# Searching among crystals of space group P-62m for a target bulk modulus

The question here is which of 15 crystals of space group P-62m has a bulk modulus of 75 GPa, within 8 GPa. The bulk modulus is calculated for one candidate at a time with PET-OMat-S in UPET. Values of the mean nearest-neighbour distance, known from earlier calculations, are collected below for all candidates.

```
candidate,mean nearest-neighbour distance (Å)
NbVCrN3,1.944
NiReP,2.263
Nb3Co3SiGe2,2.467
MgAgP,2.639
NbMoSi,2.576
PdIrSi,2.429
Zr6GaTe2,2.871
CrNiSb,2.597
Fe6SiGe2,2.377
AlRuW,2.517
CoMoGe,2.426
CoWGe,2.415
LiMg10Pb,3.160
Lu3Te3N,2.532
ZrRuC,2.386
```

The choice of the next candidate draws on earlier results for crystals of space group P-62m: there, a larger mean nearest-neighbour distance mostly accompanies a lower bulk modulus.

The first candidate is NbVCrN3, with a bulk modulus of 273 GPa.

Next comes MgAgP, chosen for its larger mean nearest-neighbour distance of 2.639 Å because the last result was too high, and it yields 79 GPa.

Since the result is close enough to the target of 75 GPa, this is the crystal sought, found after two runs.